Finding the biaxial strain in the (001) plane that gives SiC (zinc blende) a chosen volume per atom

For SiC (zinc blende), which biaxial strain in the (001) plane gives a volume per atom of 10.03 Å³, within 0.02 Å³? We answer this with calculations in VASP, using SCAN. Runs are possible at -3, -2, -1 and 0 % and at no other settings.

A first calculation at -3 % yields 9.87 Å³.

The value so far is too low. Since stretching a crystal usually gives it more volume, the next setting to try is -2 %, which gives 10.02 Å³. Since this is close enough to 10.03 Å³, the search ends at this point.